### Crystals with the Heusler structure that contain tin: screening by density of states near the Fermi level

This section searches 10 crystals with the Heusler structure that contain tin for one whose density of states near the Fermi level is 0.32 states/eV per atom, within 0.03 states/eV per atom. Each candidate is calculated separately with LDA in GPAW 26.7.0.

The candidates and their mean nearest-neighbour distances, taken from earlier calculations, are as follows.

```json
[
  {"candidate": "Ni2AgSn", "mean nearest-neighbour distance (Å)": 2.605},
  {"candidate": "YAg2Sn", "mean nearest-neighbour distance (Å)": 2.956},
  {"candidate": "YPt2Sn", "mean nearest-neighbour distance (Å)": 2.887},
  {"candidate": "FeRu2Sn", "mean nearest-neighbour distance (Å)": 2.636},
  {"candidate": "MnRu2Sn", "mean nearest-neighbour distance (Å)": 2.639},
  {"candidate": "FeOs2Sn", "mean nearest-neighbour distance (Å)": 2.648},
  {"candidate": "LiPd2Sn", "mean nearest-neighbour distance (Å)": 2.681},
  {"candidate": "FeIr2Sn", "mean nearest-neighbour distance (Å)": 2.664},
  {"candidate": "HfNi2Sn", "mean nearest-neighbour distance (Å)": 2.655},
  {"candidate": "ZrNi2Sn", "mean nearest-neighbour distance (Å)": 2.668}
]
```

Earlier results for crystals with the Heusler structure that contain tin show that a larger mean nearest-neighbour distance mostly goes with a lower density of states near the Fermi level. This tendency guided the choice of candidates.

The search begins with FeRu2Sn, which gives 0.83 states/eV per atom.

Since the result is too high, YPt2Sn is chosen next for its larger mean nearest-neighbour distance of 2.887 Å. Its calculated value is 0.50 states/eV per atom.

This result is too high, so a crystal with a larger mean nearest-neighbour distance is taken next: YAg2Sn, with 2.956 Å. It gives 0.32 states/eV per atom.

As the result lies within the tolerance, the search ended with this crystal.